Among 14 crystals of four elements, one with a formation energy of −3.7071 eV/atom, within 0.1000 eV/atom, is sought. Candidates are calculated one at a time with optB88-vdW in SIESTA. Earlier calculations supply the following values of mean nearest-neighbour distance:

| candidate | structure | mean nearest-neighbour distance (Å) |
|---|---|---|
| Ba3Ti2SnO9 | P4/mmm | 2.181 |
| LiMgPdSn | F-43m | 2.830 |
| TiNiGePb | Pmn2_1 | 2.597 |
| AlGaInP3 | P3m1 | 2.433 |
| In2NiSnO6 | P-6m2 | 2.039 |
| Pb2SbAsTe5 | P3m1 | 3.132 |
| Sr2NbGaO6 | Fm-3m | 2.156 |
| Zn2Ni2SbAs | P4mm | 2.587 |
| Mg2InCuS4 | I-42m | 2.404 |
| Sr2ScNbO6 | Fm-3m | 2.178 |
| Mg2InAgSe4 | I-42m | 2.612 |
| HfTiSiGe | P2_1/m | 2.583 |
| Zr3HfAlN3 | P-6m2 | 2.360 |
| ZrHf2TiO8 | P-1 | 2.028 |

Earlier results for crystals of four elements show that those with a larger mean nearest-neighbour distance mostly have a higher formation energy. This guides the choice.

The first candidate is In2NiSnO6, with a formation energy of −1.4483 eV/atom.

The value is too high, so ZrHf2TiO8 is tried next for its smaller mean nearest-neighbour distance of 2.028 Å. It gives −3.7188 eV/atom.

Being close enough to −3.7071 eV/atom, this crystal ends the search.